Which of 13 indium-doped crystals has a substitution energy of 0.371 eV, within 0.080 eV? We calculated the substitution energy for one candidate at a time with PET-OMat-S in UPET.

From earlier calculations, the candidates have the following distances to the site's neighbours:

```
candidate   crystal structure                             defect  mean distance to neighbours (Å)
GeSb2Te4                    –  In-doped, sheet, cell of 28 atoms                             3.08
MgTiB2O6                  R-3         In-doped, cell of 40 atoms                             2.19
Ba2SnO4                I4/mmm         In-doped, cell of 35 atoms                             2.18
SrSnB2O6                  R-3         In-doped, cell of 40 atoms                             2.18
CoNiSi4                  R-3m         In-doped, cell of 24 atoms                             2.48
Sn2PbSe2S                P3m1         In-doped, cell of 24 atoms                             3.05
Al3Rh2Ru               P4/mmm         In-doped, cell of 24 atoms                             2.68
LiSn2SbO6                  R3         In-doped, cell of 30 atoms                             2.24
Mg2CdSnSe4             P4/mmm         In-doped, cell of 32 atoms                             2.87
AlPtMo6                  Pm-3         In-doped, cell of 32 atoms                             2.85
SnBiSbTe4                   –  In-doped, sheet, cell of 28 atoms                             3.15
ZrHfTi2Si4                P-1         In-doped, cell of 32 atoms                             2.79
NaSn2BiO6                  R3         In-doped, cell of 30 atoms                             2.20
```

Among earlier results for indium-doped crystals, those with a larger distance to the site's neighbours mostly have a lower substitution energy, which guides the choice here.

First up is In-doped AlPtMo6: its substitution energy comes out at 1.860 eV. That is too high, so next is a crystal with a larger distance to the site's neighbours: In-doped GeSb2Te4, at 3.08 Å. It gives -0.460 eV. Linearly, the target should lie at a distance to the site's neighbours of about 3.00 Å. The nearest remaining crystal is In-doped Sn2PbSe2S (3.05 Å), which gives 0.333 eV. So this is the one, and the search is complete after three runs.